For 12 crystals of four elements, the minimum direct gap is computed one by one with GLLB-SC using GPAW, until a value of 1.22 eV within 0.10 eV is found. Prior to these calculations, all structures were relaxed using PBEsol.

The mean atomic mass of each candidate is already known and is listed below.

```
candidate    structure  mean atomic mass (u)
Ba2TiSnO6       P4/mmm                  53.7
Zn2GaAgO4         P2/m                  46.5
BeCd3Se2S2        P3m1                  71.0
WMoPb2O8           I-4                  68.5
Ti4PdPt3Ge4      P-43m                  97.8
Ba2TaBiS6        Fm-3m                  85.7
ZnAl4SnO8         C2/m                  30.0
Sc2Cu2SeS3          C2                  49.0
Sr2ZrSnO6         I4/m                  48.1
Ti2Pt2SiGe         R3m                  97.8
ZnCdHgS3          P3m1                  79.1
Mg2HgTe2Se        Imm2                  97.2
```

Earlier results for crystals of four elements show that a higher mean atomic mass mostly goes with a smaller minimum direct gap. This is used to guide the choice of candidates.

1. Starting with WMoPb2O8, the result is 4.22 eV.
2. The value exceeds the target. Next, Ti4PdPt3Ge4 is chosen for its higher mean atomic mass (97.8 u), and 1.24 eV is obtained.

This is the crystal that was sought, and the search ends after two runs.